## Identifying a crystal with a specified band gap among crystals that contain selenium

This section searches 10 crystals that contain selenium for a band gap of 6.71 eV, with a tolerance of 0.07 eV. The band gap of each candidate is computed in turn with VASP at the Hartree-Fock level. The calculations used crystal structures relaxed with HSE06+D3.

Each candidate is listed below with its known mean atomic mass.

| candidate | mean atomic mass (u) |
|---|---|
| InSe (P-6m2) | 96.9 |
| Bi2Se2S (R-3m) | 121.6 |
| Bi2TeSeS (C2/m) | 131.3 |
| SeC (Pnma) | 45.5 |
| Bi4TeSe3S2 (Cm) | 126.5 |
| WMoSe4 (Amm2) | 99.3 |
| WMoSe4 (Pm) | 99.3 |
| Bi4Te3SeS2 (Cm) | 136.2 |
| HfSe2 (R-3m) | 112.1 |
| Sb2TeSe2 (R3m) | 105.8 |

For crystals that contain selenium, earlier results indicate that the band gap is mostly smaller when the mean atomic mass is higher. This rule guided the next choice.

1. Starting with Bi2TeSeS, the calculated band gap is 5.41 eV.
2. The value is under the target. Next is HfSe2, whose mean atomic mass is lower, at 112.1 u. The result is 6.74 eV.

With this result the search is complete: this crystal is the one required.